Search over pressure for a chosen volume per atom of YRe2SiC (Cmcm)

Which pressure brings the volume per atom of YRe2SiC (Cmcm) to 15.45 Å³, give or take 0.03 Å³? The answer comes from PBE calculations in VASP. No values are stored for settings other than 0, 2, 4 and 8 GPa.

The search opens with a run at 0 GPa, which gives 15.71 Å³.

So far the result is too high, and pressure lowers the volume per atom. This points to 4 GPa as the next setting. It gives 15.43 Å³.

Since this lies within the tolerance of the target, no further runs are needed.